Search among films with (10-10) faces for a specified surface energy

The aim is to identify, among 12 films with (10-10) faces, one whose surface energy equals 2.11 J/m² within 0.09 J/m². Each candidate is calculated separately in UPET 0.3.1 using PET-OMAD-S+D3(BJ). The following table lists the mean nearest-neighbour distance of the candidates, taken from previous calculations.

| candidate | crystal structure | film | mean nearest-neighbour distance (Å) |
|---|---|---|---|
| CdS(10-10) | wurtzite | 7.2 Å | 2.4421 |
| Mg2ZnO3(10-10) | P-3m1 | 10.4 Å | 1.9869 |
| ScGaN2(10-10) | R-3m | 3.6 Å | 1.9780 |
| GaN(10-10) | wurtzite | 11.0 Å | 1.8874 |
| GaAs(10-10) | wurtzite | 3.5 Å | 2.4049 |
| AlP(10-10) | wurtzite | 10.0 Å | 2.3101 |
| GaAlN2(10-10) | R-3m | 5.1 Å | 1.8244 |
| AlInO3(10-10) | P6_3/mmc | 8.5 Å | 1.9016 |
| InCuO2(10-10) | R-3m | 5.7 Å | 1.8559 |
| Al6SbAs3P2(10-10) | P31m | 12.0 Å | 2.3868 |
| AlN(10-10) | wurtzite | 8.1 Å | 1.8203 |
| ZnS(10-10) | wurtzite | 13.1 Å | 2.2633 |

The search is guided by earlier results for films with (10-10) faces: in these, a larger mean nearest-neighbour distance is mostly accompanied by a lower surface energy. The initial calculation, for ZnS(10-10), returns 0.74 J/m². This lies below the target. With its smaller mean nearest-neighbour distance of 1.8874 Å, GaN(10-10) is calculated next and gives 2.15 J/m². The deviation from the target is within the tolerance, which identifies this crystal as the one sought.